The question addressed here is which of 14 crystals that contain magnesium reaches a formation energy of -0.3053 eV/atom, allowing a deviation of 0.0700 eV/atom. Candidates were calculated singly with PBEsol in GPAW. For each candidate, the mean nearest-neighbour distance has already been calculated. These values are collected below.

```
candidate	structure	mean nearest-neighbour distance (Å)
Mg2ZnGe3S6	P2/m	2.60
Mg4ZnCdAs4	Pm	2.63
MgSc2Al	Heusler	2.97
Mg2Zn3CdO6	Cm	1.98
MgZn2CdSeS3	Cm	2.38
Mg2SeS	P-4m2	2.49
MgMnTe2	P3m1	2.72
MgZnTe2	P6_3mc	2.67
NaMgHCl2	P2/m	2.35
CaMg3	Fm-3m	3.21
LiY2MgNi	Cmmm	2.77
MgFeF4	Cmmm	2.00
MgMn3Cd2Te6	P4/mmm	2.89
MgInP2C2	Pmm2	1.95
```

In earlier results for crystals that contain magnesium, crystals with a larger mean nearest-neighbour distance have mostly shown a higher formation energy. This observation is used to choose among the candidates.

The value obtained for MgFeF4, the starting candidate, is -2.6512 eV/atom.

The value lies below the target. CaMg3, whose mean nearest-neighbour distance is larger at 3.21 Å, is therefore calculated next and gives -0.0574 eV/atom.

Linear estimate from the last two results: a mean nearest-neighbour distance of about 3.09 Å. The closest remaining candidate is MgSc2Al, at 2.97 Å. It gives -0.2936 eV/atom.

The result falls within the tolerance, so this crystal is the one that was looked for, and the search ends after three runs.